For ThGa2 (P6/mmm), which biaxial strain in the (0001) plane gives a density of 9.06 g/cm³? A result within 0.01 g/cm³ counts. We find out with PET-OMat-S in UPET. Only a fixed set of settings can be run: -1.5, -0.75, 0, +0.75 and +1.5 %.

We start at 0 %. The result is 9.19 g/cm³. With the value too high, we look to what we know: stretching a crystal usually lowers its density. This points to +1.5 %, which gives 9.06 g/cm³. Good, that is within the tolerance. No more runs are needed.